I look for a net spin moment per atom of 0.6 μB, within 0.1 μB, among 13 crystals that contain iron. Each candidate is calculated separately with LDA in the unnamed code. The density of states near the Fermi level of every candidate is already known from earlier calculations. I list them here.

| candidate | DOS within 0.2 eV of the Fermi level (states/eV per atom) |
|---|---|
| YFe2CoH6 (Amm2) | 0.640 |
| Mn2FeCoB4 (Pm) | 0.602 |
| AlFe3 (Fm-3m) | 1.190 |
| FePt3 (Cu3Au type) | 1.250 |
| MnFe5Co4 (P4/mmm) | 1.118 |
| FeCo5Pd2 (P3m1) | 0.956 |
| FeCo (CsCl type) | 0.865 |
| MnFe3NiPt (P3m1) | 1.210 |
| Li2FeNiO4 (I-4m2) | 0.691 |
| GaFe2BiO6 (R3) | 0.481 |
| AlFe7 (I4/mmm) | 1.016 |
| Fe3CoB2 (Fmm2) | 0.787 |
| MnFe3 (P4/mmm) | 1.136 |

Previous results for crystals that contain iron link density of states near the Fermi level and net spin moment per atom. Those with a higher density of states near the Fermi level mostly have a larger net spin moment per atom, and I choose on that basis.

I start with FeCo. Its net spin moment per atom comes out at 2.2 μB.

The result is above the target, so the next pick has a lower density of states near the Fermi level. That is GaFe2BiO6, with 0.481 states/eV per atom, and it gives 0.6 μB.

That is the crystal sought. I needed two runs to find it.